Using SevenNet-l3i5 in SevenNet 0.13.0, we search for the pressure at which the mean nearest-neighbour distance of TiTaSiC (R3m) equals 2.265 Å, give or take 0.001 Å. Since calculations could be done at 0, 1.5, 3, 4.5 and 6 GPa only, the question must be answered among these values.

We begin at 3 GPa and obtain 2.271 Å. At present the result is too high. We know that pressure usually brings the atoms closer together, and this points towards 6 GPa. That setting gives 2.261 Å.

A linear estimate based on the last two results gives about 4.8 GPa. The closest setting available is 4.5 GPa, and there the result is 2.266 Å. This is within the tolerance, so the search ends here.